# Finding a given maximum zone-centre phonon frequency without LO shift among crystals of space group P3m1

Which of 15 crystals of space group P3m1 has a maximum zone-centre phonon frequency without LO shift of 276 cm⁻¹ within 20 cm⁻¹? Candidates calculated in turn with optB88-vdW using CP2K. From earlier calculations, bulk modulus is already available for each candidate:

| candidate | bulk modulus (GPa) |
|---|---|
| GaInAsN | 66.2 |
| BaZrS3 | 62.7 |
| Pt4Se5S3 | 47.0 |
| YScAlN3 | 190.4 |
| AlInBiAs | 42.4 |
| YAlInN3 | 174.5 |
| AlGaBi2 | 36.5 |
| AlGaInSb3 | 41.6 |
| NbWSe2S2 | 53.0 |
| Zn3HgSeS3 | 60.6 |
| ZrSeS | 36.8 |
| SnSeS | 34.1 |
| ZrHfCN | 242.3 |
| GeTeSe | 52.5 |
| TaVMo | 208.2 |

For crystals of space group P3m1, earlier results give a trend: where the bulk modulus is higher, the maximum zone-centre phonon frequency without LO shift is mostly higher. The choice of candidates follows this.

1. The first candidate, Pt4Se5S3, gives 319 cm⁻¹.
2. Too high, so the search moves to a lower bulk modulus. SnSeS, with 34.1 GPa, gives 287 cm⁻¹.

This crystal fits. No further candidates checked.